The candidates are 12 films with (10-10) faces that contain phosphorus. The goal is a work function of 3.989 eV, within 0.040 eV. We calculate the work function of one candidate after another, with PBEsol in VASP 6.6.1.

Each candidate has a known mean nearest-neighbour distance from earlier calculations. See the table.

```
candidate          crystal structure                     film  mean nearest-neighbour distance (Å)
Ni3Mo2P(10-10)              P6_3/mmc                   12.2 Å                               2.3845
Zr3PN2(10-10)                      –    8 Å, P at the surface                               2.3153
WP(10-10)                   wurtzite                    5.2 Å                               2.4379
HfMoP(10-10)                   P-62m                   17.8 Å                               2.5401
MoP(10-10)                 NiAs type                    5.5 Å                               2.3956
Ta2WPN2(10-10)                     –    9 Å, P at the surface                               2.1258
VP(10-10)                  NiAs type                    5.4 Å                               2.3325
Ta6Nb3P2N7(10-10)                  –   14 Å, P at the surface                               2.1300
ZrRuP(10-10)                   P-62m                   22.2 Å                               2.5145
TaNbWP3(10-10)                     –   10 Å, W at the surface                               2.4573
Ni3As2P(10-10)                     –    9 Å, P at the surface                               2.3376
Ga3SbP2(10-10)                     –  10 Å, Sb at the surface                               2.3773
```

The rule for films with (10-10) faces that contain phosphorus is simple. A larger mean nearest-neighbour distance mostly comes with a smaller work function. So mean nearest-neighbour distance guides the search.

1. Start with TaNbWP3(10-10). The result is 4.640 eV.
2. Above the target. The next candidate, HfMoP(10-10), has a larger mean nearest-neighbour distance of 2.5401 Å. It gives 3.975 eV.

This crystal fits. The search stops here.